Using PBE+D3 in CP2K, we calculate the mean nearest-neighbour distance of 13 crystals of three elements one at a time until one reaches 3.3133 Å, within 0.0400 Å.

For each candidate, the table gives the known mean atomic mass.

| candidate | structure | mean atomic mass (u) |
|---|---|---|
| Bi4S3O3 | C2 | 98.01 |
| Cu3BiP | P-6m2 | 86.12 |
| LiSbSe2 | R-3m | 71.66 |
| SrIBr | P4/nmm | 98.14 |
| CdSiN2 | R3m | 42.13 |
| RbCuTe | P4/nmm | 92.20 |
| CaMgCl4 | C2/m | 34.36 |
| AlB5P6 | P-62m | 22.24 |
| Ga2AsP | R3m | 61.34 |
| CuAsBr4 | C2/m | 76.35 |
| InB6Sb7 | Fmm2 | 73.71 |
| Sr2CuO3 | Immm | 47.80 |
| SrCd2As2 | P-3m1 | 92.46 |

Earlier results for crystals of three elements show that those with a higher mean atomic mass mostly have a larger mean nearest-neighbour distance. We use this to guide the choice.

1. We start with SrCd2As2, whose mean nearest-neighbour distance comes out at 2.8191 Å.
2. The value is too low. Next comes SrIBr, whose mean atomic mass of 98.14 u is higher, and it gives 3.3267 Å.

This crystal meets the requirement, and we end the search.